Objective: identify which of 11 crystals that contain tantalum has a formation energy of -1.506 eV/atom, within 0.100 eV/atom. The formation energy is calculated with MACE-MPA-0 in MACE 0.3.16, one candidate at a time. Known mean nearest-neighbour distances of the candidates, from earlier calculations, are as follows.

| candidate | structure | mean nearest-neighbour distance (Å) |
|---|---|---|
| Hf2Ti2TaN5 | Imm2 | 2.1928 |
| TaWN2 | P4/mmm | 2.2014 |
| TaSnC2 | P-4m2 | 2.1294 |
| Ba3TaNbO8 | R3m | 2.0539 |
| TaAg2AsO6 | R-3 | 2.0127 |
| YTaO4 | P2_1 | 2.0443 |
| TaInSeS | Pmm2 | 2.6395 |
| TaCd2SbAs4 | Pmm2 | 2.5954 |
| LaYTaNbO8 | C2 | 1.9903 |
| Sc2TaNbO8 | Cmmm | 2.0156 |
| TaNbAl2O8 | I-4 | 1.8367 |

Among crystals that contain tantalum, mean nearest-neighbour distance and formation energy mostly rise together in earlier results: a larger mean nearest-neighbour distance goes with a higher formation energy. The search uses this.

The search starts with LaYTaNbO8, which gives -3.345 eV/atom.

The last value is too low. Moving to a larger mean nearest-neighbour distance, the next candidate is TaWN2, with 2.2014 Å. It gives -0.399 eV/atom.

From a straight line through the two latest results, the target corresponds to a mean nearest-neighbour distance of about 2.1221 Å. The next candidate is TaSnC2, at 2.1294 Å, with a result of 0.417 eV/atom.

Contrary to expectation, the result for TaSnC2 moved away from the target. This shows that the mean nearest-neighbour distance does not account for everything. The search continues from here. Since the value exceeds the target, TaAg2AsO6 is chosen next for its smaller mean nearest-neighbour distance of 2.0127 Å. Result: -1.459 eV/atom.

TaAg2AsO6 meets the target with -1.459 eV/atom, after four runs.